# Finding a target Debye temperature within crystals that contain zinc

Among 14 crystals that contain zinc, we look for a Debye temperature of 401 K, allowing a tolerance of 10 K. The Debye temperature is computed with LDA in the unnamed plane-wave code, one candidate at a time. The table below lists the mean nearest-neighbour distance of the candidates, as obtained in earlier calculations.

```
candidate         structure  mean nearest-neighbour distance (Å)
ZnTe            zinc blende                                2.596
Zn5CdS6                P3m1                                2.307
ZnCd2Te2Se             Imm2                                2.615
ZnCd3Te4              P-43m                                2.674
MgZnAl4O8             F-43m                                1.903
Zn6TeSe3S2             P3m1                                2.369
Zn2Si          antifluorite                                2.489
MnZn3S4               Pm-3m                                2.478
ZnO                wurtzite                                1.944
ZnCdO2                 P3m1                                1.986
Zn2HgSeS2                Cm                                2.345
ZnCdTe2               P-4m2                                2.651
ZnFe2Co4Si           P4/mmm                                2.375
Mg2ZnCd2HgTe6            C2                                2.698
```

Among crystals that contain zinc, a larger mean nearest-neighbour distance has mostly gone together with a lower Debye temperature in earlier results, and the choice of candidates is guided by this. A first calculation for MgZnAl4O8 yields 799 K. The value exceeds the target, so we turn to a larger mean nearest-neighbour distance and calculate Zn2Si (2.489 Å), which yields 277 K. A linear estimate from the last two results places the target near a mean nearest-neighbour distance of 2.350 Å. The closest remaining candidate is Zn2HgSeS2 (2.345 Å), which yields 254 K. The calculation for Zn2HgSeS2 does not follow the rule of thumb, since the result moves away from the target. Other factors besides the mean nearest-neighbour distance matter, so we continue. Since the result is too low, the next candidate should have a smaller mean nearest-neighbour distance. We choose ZnO, with 1.944 Å, and obtain 399 K. This crystal matches the target of 401 K within the tolerance and is the one that was looked for.